This report tracks a search for the strain along [0001] under uniaxial stress that brings the volume per atom of Sc3InN4 (R-3m) to 11.44 Å³ within 0.01 Å³, using PBEsol in VASP. Calculations can be run at -4.5, -3, -1.5 and 0 % and at no other settings.

Starting at 0 % gives 11.54 Å³. So far the result is too high, and stretching a crystal usually gives it more volume. The search therefore moves to -3 %, giving 11.34 Å³. A straight line through the last two results meets the target at about -1.5 %, so we run at the nearest available setting, -1.5 %, and get 11.44 Å³. The target, 11.44 Å³, is met within tolerance. Search complete.